Our aim was to tune the pressure until the volume per atom of In3Ni2 (P-3m1) came within 0.05 Å³ of 16.85 Å³. All runs were done in CP2K with LDA. The runs were limited to 0, 3, 6 and 9 GPa, so no other settings were available to us.

The run at 6 GPa comes out at 16.15 Å³. So far the value is too low. We know that pressure lowers the volume per atom, so the next step was 0 GPa, which gave 16.87 Å³. We stopped here, since this result is within the tolerance. In total the search took two runs. An interpolation between the runs puts the exact value of 16.85 Å³ at about 0.17 GPa.